TiTaRu2 (P4/mmm): biaxial strain in the (100) plane required for a given density

Calculations with LDA in SIESTA were used to find at which biaxial strain in the (100) plane the density of TiTaRu2 (P4/mmm) came to 12.14 g/cm³, within 0.03 g/cm³. The available settings were limited to -3, -1.5, 0, +1.5 and +3 %, and no runs were made at other values.

The search began at −3 %, where the calculation gave 12.55 g/cm³. It was known that stretching a crystal usually lowers its density. As the value was too high, 0 % was chosen next, and it gave 12.34 g/cm³. A straight line through the last two runs reached the target at about +2.9 %. The nearest available setting, +3 %, gave 11.94 g/cm³. From the last two runs, a linear estimate placed the target at roughly +1.5 %. The nearest setting available was +1.5 %, which gave 12.14 g/cm³. With this value inside the tolerance, the search was complete after four runs.

The runs described above are listed below in the order in which they were made.

| strain (%) | density (g/cm³) |
|---|---|
| −3 | 12.55 |
| 0 | 12.34 |
| 3 | 11.94 |
| 1.5 | 12.14 |